Looking through films that contain magnesium for the surface energy we are after

Take 13 films that contain magnesium. We look for a surface energy of 0.361 J/m², with a tolerance of 0.040 J/m². We calculate one crystal after another with MACE-MPA-0+D3(BJ) in MACE. Here is the mean nearest-neighbour distance of each candidate. We know these from earlier calculations.

```
candidate        crystal structure    film  mean nearest-neighbour distance (Å)
MgZn5O6(10-10)                P31m  14.6 Å                                1.960
Mg2Zn3O5(100)                 C2/m  13.6 Å                                2.076
MgS(001)                 rock salt  13.1 Å                                2.538
Mg2CdSeS2(100)              Cmc2_1  18.5 Å                                2.454
MgTe(11-20)               wurtzite  20.5 Å                                2.759
Mg4ZnO5(100)                  C2/m  12.9 Å                                2.018
MgHgTeSe(11-20)                R3m   9.0 Å                                2.648
MgZnCdO3(11-20)               P3m1   5.0 Å                                1.958
MgZn3O4(010)                    Cm   4.9 Å                                1.923
MgBi2O6(100)              P4_2/mnm   9.7 Å                                2.084
MgSnO2(100)                 P4/nmm   7.8 Å                                2.034
MgZnSeS(11-20)                P3m1   8.1 Å                                2.370
Mg2Pt3O8(0001)                R-3m   4.8 Å                                1.954
```

Earlier results for films that contain magnesium show a trend. Those with a larger mean nearest-neighbour distance mostly have a lower surface energy. We use this to guide the choice.

Take Mg2Zn3O5(100) first. It gives 1.378 J/m². Too high. We move to MgS(001), whose mean nearest-neighbour distance is larger at 2.538 Å. That gives 0.715 J/m². Above target. We go to MgHgTeSe(11-20), with its larger mean nearest-neighbour distance of 2.648 Å, and get 0.339 J/m². This is close enough to 0.361 J/m². So this crystal is the one we wanted.